The question was what share of N replaced by C brings the volume per atom of TaW2N3 (Amm2) to 10.61 Å³, give or take 0.01 Å³. I searched for the answer with PET-OMat-S in UPET 0.3.1. Runs are possible only at 0, 16.7, 50, 83.3 and 100 %.

I started at 83.3 % and got 10.82 Å³. That is too high, and from one run I couldn't tell which way to go, so I tried 16.7 % next. It gave 10.61 Å³. That falls within the tolerance, so I did not need further runs. It took two runs in all.